## Determination of the biaxial strain in the (100) plane that yields a prescribed minimum direct gap in Mg3ZnO4 (Pmmm)

A sequence of runs with rSCAN in VASP 6.6.1 is carried out to identify the biaxial strain in the (100) plane at which the minimum direct gap of Mg3ZnO4 (Pmmm) equals 4.5 eV within 0.1 eV. The settings considered here are restricted to -1, 0, +1 and +2 %.

Starting at 0 %, the calculation gives 4.3 eV. The value is too low. To determine which way the setting should be changed, a further run is performed at +2 %, which gives 4.0 eV. A linear estimate from the last two runs places the target near −1.3 %. The closest setting available is −1 %, and it yields 4.5 eV. The result is therefore sufficiently close to the target of 4.5 eV, and no further runs were needed.